Finding a target density among crystals that contain nitrogen

Which of 15 crystals that contain nitrogen has a density of 11.968 g/cm³, within 0.500 g/cm³? The density is calculated for one candidate at a time with LDA in SIESTA.

Known values of mean atomic mass for the candidates:

| candidate | mean atomic mass (u) |
|---|---|
| ZrNb3N4 (C2/m) | 53.25 |
| HfN (wurtzite) | 96.25 |
| AlN (wurtzite) | 20.49 |
| TaWCN (P3m1) | 97.70 |
| TaNbN2 (C2/m) | 75.47 |
| AlGa4P3N2 (R3m) | 42.68 |
| Mg3BN3 (P4/mmm) | 17.96 |
| MgSnN2 (R3m) | 42.76 |
| YIn3N4 (Pm-3m) | 61.17 |
| B4P3N (Cm) | 18.77 |
| Ta2NbV3N6 (P31m) | 57.64 |
| Si3Ge3N8 (R-3m) | 29.59 |
| Si3Ge2SnN8 (C2/m) | 32.88 |
| TaN (rock salt) | 97.48 |
| CaZrN2 (R-3m) | 39.83 |

Earlier data on crystals that contain nitrogen link the mean atomic mass to the density. A higher mean atomic mass there mostly means a higher density. This directs the search.

First candidate: Si3Ge3N8, with a density of 5.415 g/cm³.

Below the target. The search turns to TaNbN2, whose mean atomic mass is 75.47 u, a higher value. Its result is 12.005 g/cm³.

This crystal is the match. The search took two runs.